At what biaxial strain in the (010) plane does TiTaAl4 (Amm2) reach a volume per atom of 15.47 Å³, to within 0.04 Å³? Calculations with PET-OMAD-S in UPET can settle this. The choice is limited to -2, -1, 0, +1 and +2 %, so any answer has to be one of those.

The first run, at 0 %, gives 15.64 Å³.

The value so far is too high. Since stretching a crystal usually gives it more volume, the next setting to try is −1 %, and that gives 15.47 Å³.

The result is within the tolerance around the target, which ends the search after two runs.